# Crystals that contain gallium and their minimum direct gaps: finding a match

We're looking among 9 crystals that contain gallium for one with a minimum direct gap of 1.0 eV, give or take 0.1 eV. Each candidate is calculated with LDA in GPAW, one after the other. We took the structures as relaxed with HSE06+D3 and then ran the calculations on them.

We start with the mean atomic mass, which is known for all of them.

```
candidate	mean atomic mass (u)
NbGaF8 (Cmmm)	31
GaHgCl4 (P-1)	69
GaSe (R-3m)	74
GaSe (R3m)	74
Ga2SnI6 (R3)	113
GaSe (P-6m2)	74
GaTe (R-3m)	99
Ga8Se5S3 (P3m1)	66
GaS (R-3m)	51
```

Earlier results for crystals that contain gallium show that those with a higher mean atomic mass mostly have a smaller minimum direct gap. That gives us a way to choose the next candidate.

First we calculate GaS. The result is 1.4 eV.

We're over the target, so the next candidate should have a higher mean atomic mass. Ga8Se5S3 has 66 u, and it comes out at 0.9 eV.

Since the result is within the tolerance of the target value, this is the crystal we wanted.